Among 12 crystals that contain antimony, one with an elastic constant C12 of 18.24 GPa, within 0.90 GPa, is wanted. Calculations with PET-OMAD-S in UPET treat one candidate at a time. For each candidate, the formation energy is already known from previous calculations. The table below shows these values.

| candidate | structure | formation energy (eV/atom) |
|---|---|---|
| In5BiSb4 | I-4m2 | -0.049 |
| Zn2SiSnSb4 | I-4 | 0.017 |
| Mg2Sb | I4/mmm | -0.306 |
| In4SbAsP2 | I-42m | -0.145 |
| InB2SbP2 | P3m1 | 0.211 |
| Ga3SbAs2 | I-4m2 | -0.229 |
| Ba2SbCl | R-3m | -1.612 |
| AlIn3Sb3P | P3m1 | -0.080 |
| Ca2SbI | R-3m | -1.334 |
| ZnSnSb2 | I-42d | -0.021 |
| Ga2In3Sb4As | R3m | -0.103 |
| AlIn2Sb2P | I-4m2 | -0.108 |

In earlier results for crystals that contain antimony, the formation energy and the elastic constant C12 mostly rise together, so a higher formation energy points to a higher elastic constant C12. This rule informs the choice.

A first calculation for Ga2In3Sb4As gives an elastic constant C12 of 28.27 GPa. Since the value is too high, the next candidate should have a lower formation energy. For Mg2Sb (-0.306 eV/atom), the result is 21.98 GPa. The next candidate, Ca2SbI, has a lower formation energy of -1.334 eV/atom, since the last result was too high. It gives 18.79 GPa. This meets the target of 18.24 GPa within the tolerance. The crystal sought has been found after three runs.